**Finding a crystal with a chosen ionisation energy among sheets that contain hafnium**

The question is which of 10 sheets that contain hafnium has an ionisation energy of 6.2 eV, within 0.1 eV. The ionisation energy is calculated with PBEsol in VASP, one candidate at a time. The crystal structures were relaxed beforehand with PBE, not with the method used for these values. For each candidate, the band gap is known from earlier work. The table lists them.

| candidate | band gap (eV) |
|---|---|
| ZrHf3S8 | 1.2 |
| HfSn2SeS5 | 0.5 |
| Hf3TeSe2S3 | 0.5 |
| Zr2Hf2TeSe3S4 | 0.3 |
| HfSeS | 0.8 |
| HfBrN | 2.0 |
| Hf3Te2SeS3 | 0.2 |
| Hf2Se3S | 0.7 |
| Hf4Se7S | 0.6 |
| HfPtSe4 | 0.9 |

Earlier results for sheets that contain hafnium show that those with a larger band gap mostly have a higher ionisation energy. That is a useful guide when choosing the next candidate.

For HfSeS, the first one tried, the ionisation energy is 5.8 eV. We are below the target, so I chose HfPtSe4, which has a larger band gap (0.9 eV). The calculation gives 5.5 eV. Contrary to the rule of thumb, HfPtSe4 ends up further from the target, so other things besides the band gap matter. We are below the target, so I chose HfBrN, which has a larger band gap (2.0 eV). The calculation gives 6.2 eV. So this crystal is the one, found after three runs.